## Screening crystals that contain cadmium for a target minimum direct gap

Among 10 crystals that contain cadmium, the aim is to find one whose minimum direct gap is 2.02 eV, within 0.08 eV. Each candidate is calculated in turn with r2SCAN using VASP. The calculations start from structures that had already been relaxed with PBEsol.

Below, each candidate is listed with its mean atomic mass, which is known beforehand.

| candidate | structure | mean atomic mass (u) |
|---|---|---|
| CdAs2 | I4_122 | 87.4 |
| CdPbSe2 | R-3m | 119.4 |
| Mg4ZnCdO6 | P-3m1 | 30.9 |
| CdTe | zinc blende | 120.0 |
| Zn2Cd4Se3S3 | P3m1 | 76.1 |
| Cd2TeSe | P3m1 | 107.8 |
| Cd3SeS2 | C2/m | 80.1 |
| Li2CdGeO4 | C2/m | 32.9 |
| MgZnCd2Te4 | P3m1 | 103.1 |
| Zn3CdSeS3 | R3m | 60.5 |

For crystals that contain cadmium, earlier results suggest that the minimum direct gap is mostly smaller where the mean atomic mass is higher. The choice of candidates follows this trend.

First, Zn2Cd4Se3S3 is calculated. Its minimum direct gap is 1.24 eV. Since the value is too low, the search turns to a lower mean atomic mass, choosing Li2CdGeO4 (32.9 u). It gives 2.78 eV. On a straight line through the two latest results, the target corresponds to a mean atomic mass near 54.2 u. Next is Zn3CdSeS3, the closest of those left at 60.5 u. It gives 2.07 eV. This crystal is the one that was looked for, so the search ends after three runs.